# Selecting among crystals with the cubic perovskite structure by effective electron mass

Among 9 crystals with the cubic perovskite structure, the task is to find one with an effective electron mass of 0.454 mₑ, within 0.010 mₑ. The effective electron mass is calculated with PW91 in FLEUR MaX-R8.1, one candidate at a time. The structures used here come from an earlier relaxation with PBE. The following table gives the minimum direct gap of the candidates, based on earlier calculations.

| candidate | minimum direct gap (eV) |
|---|---|
| RbZnF3 | 4.85 |
| HfPbO3 | 2.46 |
| CsPbCl3 | 2.20 |
| CsPbF3 | 2.97 |
| CsPbI3 | 1.49 |
| BaTiO3 | 1.88 |
| BaZrO3 | 3.41 |
| CsPbBr3 | 1.78 |
| LaAlO3 | 3.65 |

Earlier results for crystals with the cubic perovskite structure show that those with a larger minimum direct gap mostly have a larger effective electron mass. This guides the choice of candidates. A first calculation for BaZrO3 gives an effective electron mass of 0.514 mₑ. The result is above the target. We therefore move to a crystal with a smaller minimum direct gap, namely CsPbF3 (2.97 eV), which gives 0.449 mₑ. That value is close enough to 0.454 mₑ, so this crystal is the one sought, found after two runs.